**The minimum direct gap of crystals that contain arsenic and the search for a target value**

For a set of 9 crystals that contain arsenic, the task is to find one with a minimum direct gap of 2.634 eV, within 0.040 eV. Candidates are calculated one by one with r2SCAN+rVV10 in VASP 6.6.1.

Earlier calculations give the following values of volume per atom for the candidates.

| candidate | structure | volume per atom (Å³) |
|---|---|---|
| Ga2InAs3 | P3m1 | 24.4 |
| InBAsN | Amm2 | 19.4 |
| GaAlAs2 | R3m | 22.7 |
| GaBAsN | Amm2 | 16.3 |
| AlInAs2 | P-4m2 | 25.3 |
| AlBAsN | Amm2 | 16.2 |
| Al2Ga2B3As7 | I-4m2 | 18.6 |
| Ga2AsP | P-4m2 | 21.3 |
| Al2SbAs | R3m | 25.9 |

The choice was guided by earlier results for crystals that contain arsenic, among which those with a larger volume per atom mostly have a smaller minimum direct gap.

Starting with Ga2AsP, the calculated minimum direct gap is 1.563 eV. The value lies below the target. The next candidate, AlBAsN, has a smaller volume per atom of 16.2 Å³ and gives 2.647 eV. The result matches the target of 2.634 eV within the tolerance, so this crystal is the one sought.